This section searches 8 crystals that contain zirconium for an effective hole mass of 1.83 mₑ, with a tolerance of 0.09 mₑ. The effective hole mass of each candidate is computed in turn with SIESTA 5.4.2 at the PBE+U level. All structures used here had previously been relaxed with r2SCAN. Earlier calculations provide the band gap for all candidates, as listed below.

| candidate | band gap (eV) |
|---|---|
| ZrHfTiGeO8 (Pm) | 3.74 |
| SrZrAl2O6 (P4/mmm) | 1.71 |
| ZrTiPb2O6 (Fm-3m) | 2.52 |
| KScZr2O6 (Amm2) | 3.33 |
| ZrHf3O8 (Immm) | 3.69 |
| Sr3ZrTi2O9 (Cmmm) | 2.45 |
| SrZrAl2O6 (I-42m) | 2.82 |
| ZrHf2GeO8 (Pmm2) | 3.90 |

For crystals that contain zirconium, earlier results indicate that the effective hole mass is mostly larger when the band gap is larger. This rule guided the next choice.

1. ZrTiPb2O6 is calculated first. Its effective hole mass is 0.46 mₑ.
2. Too low a value calls for a larger band gap. The next candidate, ZrHfTiGeO8 with 3.74 eV, gives 2.95 mₑ.
3. From the last two results, a linear estimate gives roughly 3.19 eV for the band gap. The candidate left that comes nearest is KScZr2O6 (3.33 eV). It gives 1.81 mₑ.

The result matches the target of 1.83 mₑ, so this is the crystal sought. The search took three runs.